Target: a minimum direct gap of 0.7 eV, within 0.1 eV. The candidates are 10 crystals that contain magnesium. Their minimum direct gap is calculated one by one with HSE06 in the unnamed code. The structures used here come from an earlier relaxation with PBEsol. Known values of the mean atomic mass for the candidates are these.

| candidate | mean atomic mass (u) |
|---|---|
| MgZn4Cd3O8 (Cm) | 46.94 |
| MgGeN2 (P3m1) | 31.24 |
| MgPbO3 (R3c) | 55.90 |
| Mg2CdHg3O6 (R3) | 71.57 |
| MgZnSnO3 (P3m1) | 42.73 |
| MgZnGe2O6 (R3) | 33.09 |
| MgZnSn2O6 (R3) | 42.31 |
| MgGeAsN (P3m1) | 46.47 |
| MgZnSi2O6 (R3) | 24.18 |
| MgO (wurtzite) | 20.15 |

Among crystals that contain magnesium, a higher mean atomic mass mostly goes with a smaller minimum direct gap. Earlier results show this. The choice of candidate follows from it. The search starts with MgZnSi2O6. The result is 6.8 eV. That is too high. The next candidate has a higher mean atomic mass. It is Mg2CdHg3O6, with a mean atomic mass of 71.57 u. It gives 0.7 eV. This crystal is the one sought. The search ends.